The search covers 12 sheets that contain selenium, of which one with an electron affinity of 3.979 eV, to within 0.070 eV, is required. Each candidate is calculated individually with LDA in PySCF. Relaxation of the crystal structures was carried out in advance with PBE+D3(BJ).

Previous calculations supply the following values of the band gap for the candidates.

```
candidate	form	band gap (eV)
Bi2Sb2Te5Se	single layer	0.7
BiSb3Te2Se4	single layer	0.8
WMoSe4	2 layers	1.1
HfSe2	5 layers	0.5
SnSe2	4 layers	0.4
MoSe2	turned 180°, Se over a hollow	1.2
Sn2SeS3	3 layers	1.0
WSe2	5 layers	1.0
PtSe2	2 layers	0.2
W2TeSe3	2 layers	1.0
Bi4Te4SeS	2 layers	0.5
GeSn3Se8	2 layers	0.2
```

Earlier results for sheets that contain selenium show that those with a larger band gap mostly have a smaller electron affinity, and this guides the choice of candidates.

1. BiSb3Te2Se4 is calculated first and gives 4.854 eV.
2. To lower the result, the search moves to a larger band gap, selecting MoSe2 (1.2 eV). The value obtained is 3.997 eV.

This crystal is therefore the one sought, and the search ends.